The question in this part is which of 9 crystals of space group Pnma that contain selenium has a band gap of 0.183 eV, within 0.040 eV, where the band gap is calculated for one candidate at a time with rev-vdW-DF2 in VASP. The following table summarises the mean nearest-neighbour distance of each candidate as known from earlier calculations.

<table>
<tr><th>candidate</th><th>mean nearest-neighbour distance (Å)</th></tr>
<tr><td>As2Se3</td><td>2.4951</td></tr>
<tr><td>Y2Se3</td><td>2.8897</td></tr>
<tr><td>BiSeCl</td><td>2.8474</td></tr>
<tr><td>Sb2Se3</td><td>2.7016</td></tr>
<tr><td>SbSeI</td><td>2.8337</td></tr>
<tr><td>In2SeS</td><td>2.5810</td></tr>
<tr><td>WTeSe</td><td>2.6082</td></tr>
<tr><td>FeSe</td><td>2.3337</td></tr>
<tr><td>MoSe3</td><td>2.3588</td></tr>
</table>

Previous results for crystals of space group Pnma that contain selenium reveal a tendency for a larger mean nearest-neighbour distance to accompany a larger band gap, and the candidates were chosen with this in mind.

I started with Sb2Se3, and its band gap comes out as 0.782 eV. The result is too high, which points to a smaller mean nearest-neighbour distance. The next candidate is therefore As2Se3, with a mean nearest-neighbour distance of 2.4951 Å, and it gives 0.475 eV. The value is above the target, so the search moves to a candidate with a smaller mean nearest-neighbour distance. This is MoSe3, whose mean nearest-neighbour distance is 2.3588 Å, and it gives 0.163 eV. This value is sufficiently close to the target, so this crystal is the one the search was aiming for.